## YScGaN3 (P3m1): the biaxial strain in the (0001) plane required for a prescribed band gap

To determine at which biaxial strain in the (0001) plane the band gap of YScGaN3 (P3m1) comes to 0.54 eV (within 0.01 eV), we performed a series of PBEsol calculations with VASP. Runs can be carried out only at -3.6, -2.4, -1.2 and 0 %, with no intermediate settings.

A first calculation at -2.4 % gives a value of 0.63 eV.

As the value exceeds the target and one run alone gives no indication of direction, we tried -1.2 % next and obtained 0.68 eV.

A straight line through the last two runs reaches the target at about -4.6 %. The nearest available setting is -3.6 %, which gives 0.54 eV.

This agrees with the target of 0.54 eV within the tolerance, and the search therefore ends here.